### Finding the biaxial strain in the (0001) plane that sets the volume per atom of Si3Ge2C5 (P3m1)

For Si3Ge2C5 (P3m1) we seek the biaxial strain in the (0001) plane that brings its volume per atom to 11.671 Å³, allowing a tolerance of 0.060 Å³. The calculations are run with PBEsol in VASP 6.6.1. It should be borne in mind that the computations are limited to -3, -1.5, 0, +1.5 and +3 %.

A first calculation at 0 % yields 11.055 Å³. Our value is too low at this stage. Since stretching a crystal usually gives it more volume, the next setting to try is +1.5 %, and it gives 11.348 Å³. The straight line through the last pair of points crosses the target at about +3.2 %, so the next run is at +3 %, the nearest setting. It yields 11.647 Å³. This is within the tolerance, so the search stops here.

The table that follows lists each run in turn, in the order in which it was made.

```
strain (%)  volume per atom (Å³)
0                         11.055
1.5                       11.348
3                         11.647
```